### Matching a required formation energy within a set of crystals that contain aluminium

Target: a formation energy of -0.18 eV/atom, within 0.03 eV/atom, among 13 crystals that contain aluminium. Each candidate is calculated with PBEsol in Quantum ESPRESSO 7.5, one after the other. The mean atomic mass of each candidate is already known and is listed below.

```
candidate          mean atomic mass (u)
Al3As2P (Cc)                         44
Sc3AlN4 (P2_1/m)                     27
AlGa7Sb3As5 (Cm)                     78
AlSbAsP (P3m1)                       64
YAl2GaN4 (I4/mmm)                    34
AlGa3In6P10 (C2)                     62
Ti3Al2Mo3 (R32)                      61
AlAu (R-3m)                         112
Al2Ga2Sb3P (Pm)                      74
Al5Fe2Ni3 (C2/m)                     42
AlGaS3 (Cm)                          39
AlGa2P2N (Imm2)                      40
AlInCO (P3m1)                        42
```

Among crystals that contain aluminium, a higher mean atomic mass mostly goes with a higher formation energy, according to earlier results. This guides the choice of candidates.

The search starts with AlGa2P2N, which gives -0.45 eV/atom.

With the value too low, Ti3Al2Mo3 follows, with a higher mean atomic mass of 61 u. It yields -0.27 eV/atom.

The last two results define a straight line that meets the target at a mean atomic mass of about 72 u. The nearest remaining candidate, Al2Ga2Sb3P at 74 u, yields -0.17 eV/atom.

At -0.17 eV/atom, Al2Ga2Sb3P meets the target of -0.18 eV/atom. In total, three runs were needed.